## Choosing the pressure for Li2Se (antifluorite) to reach a set bulk modulus

The question here is at which pressure the bulk modulus of Li2Se (antifluorite) reaches 42 GPa, within 1 GPa. We answer it with PBEsol calculations in Quantum ESPRESSO. The calculations are restricted to the following settings: 0, 1.5, 3 and 6 GPa.

The initial setting is 6 GPa, and it gives 58 GPa.

With the first run at the extreme setting and its value too high, there is no room to move outward. The search proceeds with 3 GPa and obtains 47 GPa.

A straight line through the last two runs reaches the target at about 1.6 GPa. The nearest available setting is 1.5 GPa, which gives 41 GPa.

This lies within the tolerance, which completes the search.